At which biaxial strain in the (001) plane the mean nearest-neighbour distance of Si5GeN8 (Pm) reaches 1.7387 Å, within 0.0008 Å, is determined below by a series of PET-OMat-S calculations in UPET. The available runs are restricted to the settings -1.6, -0.8, 0, +0.8 and +1.6 %.

A first calculation at 0 % gives 1.7492 Å.

The last value was too high. Because stretching a crystal usually moves its atoms apart, the search continued at -1.6 %, where the value is 1.7392 Å.

The value is within the tolerance of the target, so the search stops here, after two runs in total.